The target is a volume per atom of 21.2 Å³ for Ga (R-3m), within 0.1 Å³, and the setting to be found is the biaxial strain in the (0001) plane. All runs use PBEsol in GPAW 26.7.0. Only the settings -2.25, -1.5, -0.75 and 0 % can be used for the calculations.

We start at 0 %, which gives 22.0 Å³. With the result too high, the choice of the next setting follows from the fact that stretching a crystal usually gives it more volume. Running −0.75 % gives 21.7 Å³.

Drawing a straight line through the last two results gives about −2.00 % for the target. The closest setting that can be run is −2.25 %. It gives 21.2 Å³. The value falls within the tolerance of the target, which completes the search in three runs.